Which strain along [0001] under uniaxial stress gives HfNbSi2C4 (P3m1) a density of 5.971 g/cm³? The tolerance is 0.004 g/cm³. Runs with optB88-vdW in SIESTA settle this. Only the settings -1.5, -0.75, 0, +0.75 and +1.5 % are available for runs.

At 0 % the result is 5.990 g/cm³. The result up to now is too high. The relevant fact is that stretching a crystal usually lowers its density. This points toward +0.75 %. At +0.75 % the value is 5.969 g/cm³. This lies within the tolerance, and the search ends.